# Searching films that contain indium for a chosen surface energy

We had 11 films that contain indium and wanted one with a surface energy of 0.701 J/m², give or take 0.020 J/m². Each candidate took its own SevenNet-0 calculation in SevenNet, one after the other. Earlier calculations had already given us the mean nearest-neighbour distance of all the candidates. They are listed here.

| candidate | crystal structure | film | mean nearest-neighbour distance (Å) |
|---|---|---|---|
| Sc2InN3(10-10) | P-3m1 | 11.2 Å | 2.1233 |
| GaInSb2(11-20) | P3m1 | 6.7 Å | 2.7162 |
| AlGaIn3P5(010) | Imm2 | 6.0 Å | 2.4465 |
| YInN2(110) | P4/mmm | 9.6 Å | 2.3589 |
| Al2GaInP4(11-20) | P3m1 | 7.8 Å | 2.3672 |
| In2SbP(11-20) | R3m | 8.8 Å | 2.6458 |
| In2AsN(11-20) | R3m | 5.8 Å | 2.2805 |
| InBi(110) | zinc blende | 14.5 Å | 2.9227 |
| GaInAsN(11-20) | P3m1 | 5.6 Å | 2.1185 |
| Li2ScInO4(100) | I-4m2 | 4.2 Å | 2.1108 |
| GaInSbAs(11-20) | R3m | 8.8 Å | 2.5632 |

Earlier results for films that contain indium showed that those with a larger mean nearest-neighbour distance mostly had a lower surface energy. We used that to guide the choice. We picked AlGaIn3P5(010) to start with, and it came out at 0.609 J/m². Since the result was below the target, we moved to a smaller mean nearest-neighbour distance and took Al2GaInP4(11-20) (2.3672 Å), which gave 0.616 J/m². With the result below the target, we chose YInN2(110), which had a smaller mean nearest-neighbour distance at 2.3589 Å, and got 0.712 J/m². This was the crystal we wanted, so we stopped there.